Out of 8 crystals that contain tin, one with a band gap of 0.440 eV is sought, within 0.020 eV. Each candidate is calculated in turn with rSCAN in VASP. Relaxation of the structures was done earlier, using PBEsol. The table below gives the mean atomic mass of each candidate, known in advance.

<table>
<tr><th>candidate</th><th>structure</th><th>mean atomic mass (u)</th></tr>
<tr><td>GeSn4Te4Se</td><td>R3m</td><td>113.7</td></tr>
<tr><td>MgIn2SnN4</td><td>Pm</td><td>53.6</td></tr>
<tr><td>KLaSnBiO6</td><td>F-43m</td><td>60.2</td></tr>
<tr><td>HfZn2SnO6</td><td>R3</td><td>52.4</td></tr>
<tr><td>Ni3Cu3Sn2</td><td>Pm</td><td>75.5</td></tr>
<tr><td>LaCuSn</td><td>P6_3/mmc</td><td>107.1</td></tr>
<tr><td>Ge4SnTe3Se2</td><td>Cm</td><td>95.0</td></tr>
<tr><td>SnBiSbTe4</td><td>I-4m2</td><td>137.1</td></tr>
</table>

Previous results for crystals that contain tin suggest a link: a higher mean atomic mass mostly comes with a smaller band gap. The choice of candidates follows this.

For a start, KLaSnBiO6 is taken. Its band gap is 0.000 eV. The value lies below the target, so the next candidate needs a lower mean atomic mass. HfZn2SnO6, with 52.4 u, gives 3.336 eV. By a linear estimate from the last two results, the target lies near a mean atomic mass of 59.2 u. The closest candidate left is MgIn2SnN4 (53.6 u). It gives 0.449 eV. That matches the target of 0.440 eV, so this is the crystal sought. The search stops here.